At which strain along [001] under uniaxial stress does the volume per atom of Ba2Sn (Pnma) reach 43.80 Å³, to within 0.03 Å³? Calculations with MACE-MPA-0 in MACE 0.3.16 answer this. The available settings are 0, +1.5, +3 and +4.5 %, and no others.

Starting at 0 %, the value comes out at 43.44 Å³.

The value so far is too low. Since stretching a crystal usually gives it more volume, the next setting is +3 %, on the side this points to. It gives 43.82 Å³.

That is within the tolerance, so the search ends here.

An interpolation between the runs gives about +2.84 % for exactly 43.80 Å³.